I search 11 crystals that contain zinc for a minimum direct gap of 1.35 eV, within 0.09 eV. Each candidate gets its own r2SCAN calculation in VASP.

The formation energy of each candidate is known from earlier calculations and appears in the table below.

| candidate | structure | formation energy (eV/atom) |
|---|---|---|
| ZnSiN2 | Pna2_1 | -1.005 |
| Mg2ZnO3 | P6_3/mmc | -2.519 |
| MgZnCd2Se4 | Cm | -0.938 |
| MgZnCd2Te4 | P3m1 | -0.669 |
| Zn5HgTe6 | Cm | -0.500 |
| Zn2HgSe2S | Imm2 | -0.642 |
| MgZn2SeS2 | P3m1 | -1.146 |
| ZnCdHgTe3 | Cm | -0.433 |
| Zn2CdTe3 | C222_1 | -0.559 |
| K6ZnSe4 | P6_3mc | -1.281 |
| ZnCdSeS | Pmc2_1 | -0.819 |

Earlier results for crystals that contain zinc show that those with a higher formation energy mostly have a smaller minimum direct gap, and I use that to guide the choice. The first candidate is ZnCdHgTe3, with a minimum direct gap of 0.68 eV. That is too low, so I take a crystal with a lower formation energy next: ZnCdSeS, whose formation energy is -0.819 eV/atom. It gives 1.51 eV. A straight line through the last two results puts the target at a formation energy of about -0.745 eV/atom. Of the crystals left, MgZnCd2Te4 comes nearest (-0.669 eV/atom), and it gives 1.48 eV. The value is too high. Next is Zn2CdTe3, with a higher formation energy of -0.559 eV/atom, and it gives 1.51 eV. The value for Zn2CdTe3 moves away from the target, which shows that the formation energy is not the whole story. Since the result lies above the target, I pick Zn5HgTe6, whose formation energy is higher at -0.500 eV/atom. It gives 1.30 eV. Zn5HgTe6 meets the target with 1.30 eV, after five runs.